### Locating a specified density among crystals that contain molybdenum

Which of 13 crystals that contain molybdenum has a density of 6.23 g/cm³ within 0.20 g/cm³? Candidates are calculated one at a time with PET-OMAD-S in UPET 0.3.1.

For guidance, the already known mean atomic mass of the candidates is tabulated below.

```
candidate,mean atomic mass (u)
WMo4 (Fmmm),114
HfMoO5 (Pmn2_1),51
W3Mo5 (C2/m),129
W2MoSi4Ge2 (Imm2),80
HfMoPC (P3m1),79
Ta3MoSe6 (R3),111
ZrNb2MoN4 (P-3m1),54
W3Mo5N8 (Cm),71
WMo2Sn6 (C222),121
VMo3N4 (P-6m2),49
TiMoGe2 (P-6m2),72
WMoO4 (Cmmm),57
W2MoSi6 (C2/m),70
```

Among crystals that contain molybdenum, mean atomic mass and density mostly rise together in earlier results: a higher mean atomic mass goes with a higher density. The search uses this.

First run: W3Mo5, giving 13.83 g/cm³. The result is above the target, so the next candidate has a lower mean atomic mass: HfMoO5, at 51 u. It gives 5.97 g/cm³. From a straight line through the two latest results, the target corresponds to a mean atomic mass of about 54 u. The next candidate is ZrNb2MoN4, at 54 u, with a result of 8.27 g/cm³. Search closed without a match. The results so far and the search rule place the wanted crystal at a mean atomic mass between 51 u and 54 u. None of the untried candidates falls in that interval. Closest result: HfMoO5, at 5.97 g/cm³.